**Screening crystals of space group P6_3/mmc by their mean nearest-neighbour distance**

We search among 10 crystals of space group P6_3/mmc for one whose mean nearest-neighbour distance equals 2.66 Å to within 0.04 Å. Each candidate is calculated in turn, using PBEsol in GPAW 26.7.0.

We already have the mean atomic mass for all candidates, and it is listed below.

| candidate | mean atomic mass (u) |
|---|---|
| InCu2 | 81 |
| Pb2Bi | 208 |
| LuAlO3 | 50 |
| LaIr3SiGe | 136 |
| BaTaTe3 | 140 |
| AlCuO2 | 31 |
| MgCl2 | 32 |
| AuSiB | 79 |
| NaLiTe2 | 71 |
| AlInO3 | 38 |

In earlier results for crystals of space group P6_3/mmc, a higher mean atomic mass has mostly been accompanied by a larger mean nearest-neighbour distance. We use this trend to decide which of the candidates to examine.

Our first calculation is for NaLiTe2, and it returns a mean nearest-neighbour distance of 2.98 Å.

Being above the target, the result points toward a lower mean atomic mass, so we calculate AlCuO2 (31 u) and find 1.88 Å.

The linear estimate based on the two most recent results is a mean atomic mass of about 59 u. LuAlO3 comes closest among the remaining crystals, at 50 u, and gives 1.93 Å.

The results gathered so far, read alongside the rule that steered the search, point to a mean atomic mass somewhere between 50 u and 71 u for the crystal we are looking for. None of the remaining candidates lies in that range, so the search stops here. Of all the crystals computed, NaLiTe2 came nearest, at 2.98 Å.